**Searching crystals of space group P4/mmm for a target volume per atom**

Which of 10 crystals of space group P4/mmm reaches a volume per atom of 10.3 Å³ within 0.2 Å³? I address this with LDA calculations in VASP, one candidate after another.

I use the known mean atomic mass of the candidates, given below, to guide the search.

| candidate | mean atomic mass (u) |
|---|---|
| MgZn2CdO4 | 41.43 |
| TaNbC2 | 74.47 |
| NbInPb2O6 | 71.81 |
| SrFeSO2 | 41.50 |
| GeSb | 97.19 |
| LaLuN2 | 85.47 |
| HfTiN2 | 63.59 |
| Cu3Ru | 72.93 |
| Nb5WMo4 | 103.22 |
| Ca2TaBiO6 | 56.61 |

Earlier results for crystals of space group P4/mmm show that those with a higher mean atomic mass mostly have a larger volume per atom. I use this trend to guide the choice of the next candidate.

I begin with TaNbC2 and find a volume per atom of 10.8 Å³.

The result exceeds the target. I therefore choose NbInPb2O6, whose mean atomic mass is lower at 71.81 u, and obtain 13.4 Å³.

With NbInPb2O6, the value moved away from the target. Evidently the mean atomic mass is not the only factor at play. With the result above the target, I move to HfTiN2, whose mean atomic mass of 63.59 u is lower. The calculation gives 10.2 Å³.

This crystal is the one sought, as its value is close enough to 10.3 Å³ to meet the tolerance.